Searching among crystals of space group Imm2 for a wanted formation energy

We search among 9 crystals of space group Imm2 for one whose formation energy equals -0.8440 eV/atom to within 0.1000 eV/atom. Each candidate is calculated in turn, using SevenNet-0 in SevenNet 0.13.0. The table below lists, for each candidate, the mean nearest-neighbour distance obtained in earlier calculations.

| candidate | mean nearest-neighbour distance (Å) |
|---|---|
| In3SbAsP | 2.674 |
| Sr2Ca2Bi2O | 2.832 |
| HfTi2CN2 | 2.150 |
| LiAgPdO2 | 2.083 |
| Zr2HfNi3Sn3 | 2.647 |
| CaZrAl2O6 | 1.955 |
| ZrHfRe2W2 | 2.793 |
| Li4Ag4SO3 | 2.070 |
| BaHfAl2O6 | 1.994 |

The choice of candidates is guided by what earlier results show for crystals of space group Imm2, namely that those with a larger mean nearest-neighbour distance mostly have a higher formation energy. We start with Zr2HfNi3Sn3, for which the calculation gives -0.6525 eV/atom. Since the value lies above the target, we turn to a crystal with a smaller mean nearest-neighbour distance, namely LiAgPdO2 with 2.083 Å, and obtain -0.7217 eV/atom. Because the last value is too high, the next candidate should have a smaller mean nearest-neighbour distance. Li4Ag4SO3, at 2.070 Å, is chosen and yields -0.8962 eV/atom. This is within the tolerance around the target of -0.8440 eV/atom, so the crystal sought has been found.